### Selecting from crystals that contain antimony by minimum direct gap

Using VASP with G0W0@HSE06, we go through 12 crystals that contain antimony, one at a time, to find a minimum direct gap of 2.282 eV within 0.100 eV. The crystal structures were relaxed beforehand with r2SCAN. The candidates and their mean atomic mass, which is known in advance, are as follows.

| candidate | structure | mean atomic mass (u) |
|---|---|---|
| Ga3SbAsP | Cm | 72.8 |
| Na2BiSbO4 | C2 | 55.1 |
| BiSbSeO2 | Cmmm | 88.3 |
| Ga3InSb4 | P-43m | 101.4 |
| K2BiSbO4 | C2 | 59.1 |
| In3SbAsP | Cm | 95.4 |
| AlInSbAs | P3m1 | 84.6 |
| Al3SbAs2 | I-4m2 | 58.8 |
| Al3SbAsP | Cm | 51.4 |
| B3SbAsP | Cm | 43.3 |
| Ag2BiSbO4 | C2 | 76.3 |
| Cs2BiSbO4 | C2 | 82.6 |

For crystals that contain antimony, earlier results suggest a simple guide: a higher mean atomic mass usually comes with a smaller minimum direct gap.

The search begins with BiSbSeO2, which gives 1.675 eV. With the result below the target, the next choice is Ag2BiSbO4, which has a lower mean atomic mass of 76.3 u. Its result is 2.268 eV. That lies close enough to 2.282 eV, so this is the crystal the search was meant to find.